### Exercise: setting the lattice parameter c of InSiPb (P6_3/mmc) by changing the pressure

In this exercise, we look for the pressure at which InSiPb (P6_3/mmc) has a lattice parameter c of 6.457 Å, to within 0.004 Å. The calculations use PBE in VASP. The available runs cover 0, 0.5, 1 and 1.5 GPa, and no other settings.

Our first run is at 0.5 GPa. The result is 6.424 Å. So far the value is too low. Since pressure usually shortens the lattice parameters, the next run uses 0 GPa, which gives 6.456 Å. This is within the tolerance, so the search ends here.